Sought: the strain along [001] under uniaxial stress that gives TaNb2C3 (Immm) a volume per atom of 11.126 Å³, within 0.007 Å³. All runs were made with r2SCAN in VASP. No settings other than -2.25, -1.5, -0.75 and 0 % were considered in the calculations.

The value obtained in the first run, at 0 %, is 11.216 Å³. The next run used −1.5 %, which gave 11.127 Å³. This setting was chosen on the side indicated by physics, since stretching a crystal usually gives it more volume and the preceding value was too high. This value lies within the tolerance, so the search was concluded after two runs.